**Searching crystals of the CsCl type for a given heat capacity at 300 K**

Among 11 crystals of the CsCl type I want to find one with a heat capacity at 300 K of 22.7 J/(K·mol of atoms), within 0.1 J/(K·mol of atoms). The heat capacity at 300 K is computed with PET-OMAD-S in UPET 0.3.1 for one candidate after another.

For each candidate the volume per atom is already available from earlier calculations. I list them here.

| candidate | volume per atom (Å³) |
|---|---|
| YCu | 20.07 |
| RbCl | 29.36 |
| AlRh | 13.10 |
| ScRu | 15.84 |
| TaNb | 17.61 |
| ReW | 15.16 |
| RbI | 41.24 |
| RuSi | 12.31 |
| GaRu | 13.34 |
| TiRu | 14.10 |
| ZnRh | 13.11 |

Earlier results tell me that, for crystals of the CsCl type, the heat capacity at 300 K mostly follows the volume per atom. This guides which candidate I try next. To begin, I calculate RbI and obtain a heat capacity at 300 K of 26.4 J/(K·mol of atoms). Too high, then. I move to TaNb, whose volume per atom is smaller at 17.61 Å³, and get 24.5 J/(K·mol of atoms). The result is too high. The next candidate should have a smaller volume per atom, so I take RuSi, with 12.31 Å³, and obtain 22.7 J/(K·mol of atoms). This is near enough to 22.7 J/(K·mol of atoms), and I take this crystal as the one sought.